The goal was to identify which of 12 crystals that contain tantalum has a mean nearest-neighbour distance of 2.17 Å to within 0.02 Å. For this purpose, the mean nearest-neighbour distance was calculated with revTPSS in VASP, one candidate after another. For all candidates, the mean atomic mass is available in advance and is summarized below.

```
candidate	mean atomic mass (u)
TaTl3Se4 (I-43m)	139
TaNbN2 (P4/mmm)	75
TaWC2 (Pmm2)	97
KNaTaNbO6 (F-43m)	43
Ti2TaVSi4 (Pmmm)	55
TiTaCN (R3m)	64
TaNb2N3 (P-6m2)	68
TaVN2 (P-6m2)	65
ZrTaC2 (R-3m)	74
HfTa5C6 (P-3m1)	96
Ta3As5 (Pmmm)	115
HfTa2C3 (P-3m1)	96
```

For crystals that contain tantalum, a higher mean atomic mass has mostly been found alongside a larger mean nearest-neighbour distance in earlier results, which informed the order in which candidates were examined.

The first candidate, HfTa5C6, gives a mean nearest-neighbour distance of 2.23 Å.

This is above the target, so we turned to a crystal with a lower mean atomic mass, namely ZrTaC2 (74 u), which gives 2.26 Å.

The value for ZrTaC2 departs further from the target, against the expected trend, so the mean atomic mass evidently does not determine the outcome on its own. We nevertheless continued the search. As the value lies above the target, the search continued with TiTaCN, which has a lower mean atomic mass of 64 u and gives 2.16 Å.

The crystal thus meets the target of 2.17 Å within the tolerance and is the one the search was aimed at.